Here we search for one setting. What pressure brings the lattice parameter c of Mn5FeSn2 (Amm2) to 9.12 Å? We accept any result within 0.01 Å. The runs use the unnamed code with PBEsol. The available settings are 0, 5, 10 and 15 GPa. No values in between can be computed here.

The first run is at 5 GPa. It gives 9.20 Å.

We are too high at the moment. Recall that pressure usually shortens the lattice parameters. This points us to 15 GPa, which gives 9.06 Å.

A linear estimate from the last two runs puts the target near 10.7 GPa. We take the closest setting we have, 10 GPa. The result is 9.13 Å.

The result lies within the tolerance. The search is over after three runs.